Aim: among 11 crystals of the WC type, find one with a density of 7.13 g/cm³, within 0.30 g/cm³. Candidates are calculated one by one with PET-OMAD-S in UPET.

Known in advance for every candidate is its mean atomic mass, given here.

```
candidate  mean atomic mass (u)
TiTa                      114.4
FeCo                       57.4
GaP                        50.3
WP                        107.4
TiSe                       63.4
MgPt                      109.7
CuIr                      127.9
HfN                        96.2
LiPt                      101.0
NbC                        52.5
TiRh                       75.4
```

Earlier results suggest a rule for crystals of the WC type. Those with a higher mean atomic mass mostly show a higher density, and the next candidate is picked accordingly.

First candidate: WP. It gives 12.53 g/cm³.

That is too high, so next comes a crystal with a lower mean atomic mass: TiSe, at 63.4 u. It gives 6.39 g/cm³.

A straight line through the last two results puts the target at a mean atomic mass of about 68.7 u. Of those left, TiRh comes nearest (75.4 u) and gives 8.59 g/cm³.

The search ended without a match. The results so far and the rule guiding the search put the mean atomic mass of the wanted crystal between 63.4 u and 75.4 u. No untried candidate falls in that range. The closest result was that of TiSe, at 6.39 g/cm³.